The 11 candidates are crystals of three elements, and the aim is a density of 5.039 g/cm³ within 0.300 g/cm³. Calculations use HSE06 in the unnamed code, one candidate per run. The candidates, with their known mean atomic mass:

<table>
<tr><th>candidate</th><th>mean atomic mass (u)</th></tr>
<tr><td>Al4RuOs (P2_1/c)</td><td>67</td></tr>
<tr><td>BaZn2Ni (R3m)</td><td>82</td></tr>
<tr><td>LaGaO3 (R-3c)</td><td>51</td></tr>
<tr><td>Nb6CoRh (P-4m2)</td><td>90</td></tr>
<tr><td>InCu6Sn (P-6m2)</td><td>77</td></tr>
<tr><td>PtTeSe (P3m1)</td><td>134</td></tr>
<tr><td>InAg2Au (P4/mmm)</td><td>132</td></tr>
<tr><td>Ti4C3O (Cmmm)</td><td>30</td></tr>
<tr><td>VIr4W3 (Imm2)</td><td>171</td></tr>
<tr><td>SrAg2S2 (I4_1/amd)</td><td>73</td></tr>
<tr><td>V2FeMo (Heusler)</td><td>63</td></tr>
</table>

The choice was guided by earlier results for crystals of three elements: where the mean atomic mass is higher, the density is mostly higher as well.

1. First candidate: BaZn2Ni. Result: 5.856 g/cm³.
2. Since the last value exceeds the target, a candidate with a lower mean atomic mass is chosen. SrAg2S2 (73 u) gives 5.023 g/cm³.

With 5.023 g/cm³, SrAg2S2 meets the target. This took two runs.